# Searching crystals that contain lead for a target volume per atom

Which of 12 crystals that contain lead has a volume per atom of 33.6 Å³, within 0.9 Å³? Candidates are calculated one at a time with RPBE in VASP 6.6.1. Below, each candidate with its mean atomic mass, which is known beforehand.

```
candidate                   mean atomic mass (u)
Au2Pb (cubic Laves)                       200.38
PbTe (CsCl type)                          167.40
PbS (CsCl type)                           119.63
Pd3PbC (Pm-3m)                            107.69
PbTe (rock salt)                          167.40
CsPbCl3 (cubic perovskite)                 89.29
PbO2 (fluorite)                            79.73
PbS (P4/nmm)                              119.63
PbTiO3 (cubic perovskite)                  60.61
PbSe (CsCl type)                          143.09
PbF2 (fluorite)                            81.73
PbS (rock salt)                           119.63
```

Guiding the choice: in earlier results for crystals that contain lead, those with a higher mean atomic mass mostly had a larger volume per atom.

The search starts with PbTiO3, whose volume per atom comes out at 12.8 Å³. With the value too low, PbTe (CsCl type) comes next for its higher mean atomic mass of 167.40 u, and it gives 33.3 Å³. This is the crystal we were looking for, so the search stops here.